Which value of the biaxial strain in the (0001) plane gives BN (P-6m2) the wanted band gap

This section finds the biaxial strain in the (0001) plane that gives BN (P-6m2) a band gap of 4.21 eV, within 0.01 eV. All runs used PBE as implemented in FLEUR. All structures were first relaxed with rev-vdW-DF2. Only 0, +1, +2 and +3 % are available as settings for the runs.

The first run, at 0 %, gives 4.33 eV. An extreme setting was tried first. It gave a value that was too high, which left settings on one side only. The second run, with +1 %, gave 4.27 eV. A straight line through the last two runs points to about +2.0 %. The run at +2 %, the nearest setting, gives 4.21 eV. This meets the target within the tolerance. The search required three runs.